### Finding the biaxial strain in the (100) plane that gives VInP2Cl2 (Pm) the wanted mean nearest-neighbour distance

Task: find the biaxial strain in the (100) plane at which the mean nearest-neighbour distance of VInP2Cl2 (Pm) reaches 2.4398 Å, within 0.0010 Å. We answer this with rev-vdW-DF2 calculations in VASP. Only the settings -1, -0.5, 0, +0.5 and +1 % can be used for the runs.

The first run is at 0 %. It gives 2.4379 Å. With +1 % we get 2.4475 Å. We chose this setting because the last value was too low and stretching a crystal usually moves its atoms apart. Between 0 % and +1 % the target must be crossed. So the next run is at +0.5 %. This gives 2.4428 Å. Settings 0 % and +0.5 % sit next to each other. The target 2.4398 Å falls between their results. Neither is close enough. The nearer one is 0 %, with 2.4379 Å. Drawing a line between them, we reach the target at about +0.19 %.